Which of 10 crystals that contain carbon comes to an elastic constant C11 of 364.4 GPa, within 20.0 GPa, was determined through successive PET-OMAD-S calculations in UPET, one candidate per run.

Values of the formation energy from earlier calculations are available for all candidates and are given in the table.

```
candidate	structure	formation energy (eV/atom)
Si4Ge2SnC3	P3m1	0.34
HfC	rock salt	-1.01
ZrMo3C2N2	P-3m1	-0.35
NbV3C4	Pm-3m	-0.49
Si4Ge3Sn2C3	P3m1	0.40
NbVC	P3m1	-0.49
TaSiC2	R3m	0.06
TiTaNb2C4	I-4m2	-0.76
TiMoCN	P3m1	-0.65
VMoC2	R-3m	-0.24
```

For crystals that contain carbon, earlier calculations indicate that the elastic constant C11 is mostly lower where the formation energy is higher. The search made use of this.

The search begins with NbV3C4, which gives 596.1 GPa. As the value is above the target, Si4Ge2SnC3 is chosen next for its higher formation energy of 0.34 eV/atom, and it gives 188.4 GPa. Drawing a straight line through the last two points suggests a formation energy of roughly -0.02 eV/atom, and TaSiC2, at 0.06 eV/atom, is the closest candidate left. Its value is 361.1 GPa. Its result meets the target of 364.4 GPa within the tolerance, which identifies it as the crystal sought.